For Li2O (antifluorite), we want an in-plane stress of 2.0 GPa (within 0.4 GPa) and ask which biaxial strain in the (001) plane gives it. Calculations with PET-OMAD-S in UPET were used to find out. Only the settings -2, -1, +1 and +2 % were possible for the runs.

We started at -2 % and got -4.8 GPa. So far the value is too low. We know that more stretching needs more tensile stress, so the next step was +1 %, which gave 2.1 GPa. We stopped here, since this result is within the tolerance. In total the search took two runs.